Question: which of 14 single layers has a work function of 6.170 eV, within 0.090 eV? We calculate the work function one candidate at a time, using PBE+D3(BJ) in VASP.

The mean nearest-neighbour distance of every candidate is already known from earlier calculations. Here they are.

```
candidate    mean nearest-neighbour distance (Å)
Ta2WS6                                     2.433
HfTeS                                      2.664
LaNdBr4                                    3.139
WSe2                                       2.539
CrCo3O8                                    1.878
TiVS4                                      2.365
VSnSe4                                     2.550
VCrS4                                      2.322
Ta2SiS2                                    2.503
HfTe2                                      2.879
ZrHf2Te2Se4                                2.713
TaNbO4                                     2.028
TaBiSe2S2                                  2.575
TaSbSe4                                    2.628
```

For single layers, earlier results link mean nearest-neighbour distance and work function. As the mean nearest-neighbour distance rises, the work function usually falls. The choice follows that link.

1. First up is HfTe2, with a work function of 4.687 eV.
2. The value falls short. VCrS4 has a smaller mean nearest-neighbour distance, namely 2.322 Å. We calculate it and get 5.507 eV.
3. Since the value is too low, we look for a smaller mean nearest-neighbour distance. TaNbO4 has 2.028 Å. It gives 6.868 eV.

Result: no match found. The search rule and the data so far put the mean nearest-neighbour distance of the wanted crystal between 2.028 Å and 2.322 Å. Every remaining candidate falls outside that range. Closest result: VCrS4, 5.507 eV.